Among 8 sheets that contain iodine, one is sought whose electron affinity lies within 0.08 eV of 4.06 eV. Candidates are calculated one after the other, using PBEsol in VASP. Below is the band gap for every candidate. These values were calculated earlier.

```
candidate  band gap (eV)
BiIO                 1.6
NaGaI4               1.0
NaAlI4               1.8
NaInI4               1.5
CaHI                 3.8
CaI2                 3.7
Ge2IBr3              2.0
Na2ReI6              0.8
```

For sheets that contain iodine, the electron affinity mostly falls as the band gap rises. Earlier results show this. The choice of the next candidate follows it.

CaI2 is calculated first. It gives 2.93 eV. Below the target. The search turns to Ge2IBr3, whose band gap is 2.0 eV, a smaller value. Its result is 4.10 eV. That is close enough to 4.06 eV. This crystal is the one looked for.